**Finding a target maximum zone-centre phonon frequency without LO shift among crystals that contain iridium**

We search 12 crystals that contain iridium for one whose maximum zone-centre phonon frequency without LO shift equals 386 cm⁻¹ within 10 cm⁻¹. Each candidate in turn gets a calculation with PET-OMat-S in UPET. We know the mean nearest-neighbour distance of each candidate from earlier calculations, and the table shows these values.

| candidate | mean nearest-neighbour distance (Å) |
|---|---|
| PtIrWMo (Pmmm) | 2.749 |
| PtIrSiGe (Pm) | 2.457 |
| IrO2 (Pa-3) | 2.017 |
| NiIrSi2 (Pmc2_1) | 2.344 |
| Al4PdIr (P4/mmm) | 2.565 |
| Co3Ir (Cu3Au type) | 2.558 |
| Ir3Ru4 (R-3m) | 2.691 |
| Ni2IrSi6 (P-3m1) | 2.366 |
| IrRu7Si6Ge2 (Pm) | 2.453 |
| HfIr3 (Cu3Au type) | 2.804 |
| Ni2PdIrSi2Ge2 (Pm) | 2.378 |
| Fe2Ni3Pd2Ir (Pmm2) | 2.531 |

Earlier results for crystals that contain iridium guide the search. In these crystals, the maximum zone-centre phonon frequency without LO shift is mostly lower when the mean nearest-neighbour distance is larger. For HfIr3, the first candidate, the calculated maximum zone-centre phonon frequency without LO shift is 170 cm⁻¹. Too low, so we pick a crystal with a smaller mean nearest-neighbour distance, namely PtIrSiGe at 2.457 Å. It yields 388 cm⁻¹. So the search ends here, with the crystal it looks for.